The aim is to find the biaxial strain in the (100) plane at which Ca2GeO4 (I4/mmm) has a density of 4.288 g/cm³, within 0.006 g/cm³. The runs were made with CHGNet 0.3.0 in the chgnet package. Only the settings -0.75, 0, +0.75 and +1.5 % are available for runs.

A first run is made at +0.75 %. It gives 4.205 g/cm³. It is known that stretching a crystal usually lowers its density. As the value obtained so far is too low, the search moves to -0.75 %, and the result there is 4.285 g/cm³. This is within the tolerance of the target, so the search ends after two runs.